Finding among crystals of space group R-3m a crystal with a target density

Using PBE in VASP 6.6.1, we calculated the density of one candidate at a time, looking among 15 crystals of space group R-3m for a value of 2.2 g/cm³ within 0.2 g/cm³. We already had the mean atomic mass for all candidates, as shown in the table.

| candidate | mean atomic mass (u) |
|---|---|
| TiTe3Se | 101.9 |
| Zr2WGe2 | 102.3 |
| TaAl3O | 55.6 |
| Y2ScAs3 | 74.6 |
| MgCd2Te3 | 105.3 |
| Sc2SbP3 | 50.8 |
| Si3Sb2 | 65.6 |
| Al2Si3N | 25.4 |
| Zr3Si2F | 58.1 |
| Ba | 137.3 |
| Si2F | 25.1 |
| La2NbO3 | 69.8 |
| Hf3TiO3 | 90.2 |
| LiSi2B3 | 15.9 |
| NbAl2F3 | 34.0 |

For crystals of space group R-3m, earlier results indicated that a higher mean atomic mass mostly went with a higher density. We used this to choose among the candidates.

The search started with Sc2SbP3. Its density was 4.2 g/cm³. Since the last result was too high, a candidate with a lower mean atomic mass was taken. For Si2F (25.1 u), 3.2 g/cm³ was obtained. The last value exceeded the target, so LiSi2B3, with its lower mean atomic mass of 15.9 u, was calculated next, giving 2.2 g/cm³. This crystal fell within the tolerance, so the search was complete after three runs.